Search over the strain along [001] under uniaxial stress for a desired band gap of TiO2 (Pbcn)

The target is a band gap of 2.49 eV for TiO2 (Pbcn), to within 0.01 eV. Runs with PBE in VASP 6.6.1 at different values of the strain along [001] under uniaxial stress are used to locate it. The available settings for this search are -0.8, 0, +0.8 and +1.6 %, so the answer has to be taken from these alone.

The initial setting is 0 %, and it gives 2.58 eV. That result is too high. To see which direction lowers it, a second run is made at -0.8 %, giving 2.61 eV. Since the step increased the distance to the target, the next setting is +0.8 %, on the other side. It gives 2.54 eV. A straight line through the last two runs reaches the target at about +1.94 %. The nearest available setting is +1.6 %, which gives 2.49 eV. This is within the tolerance, and the search ends with four runs in total.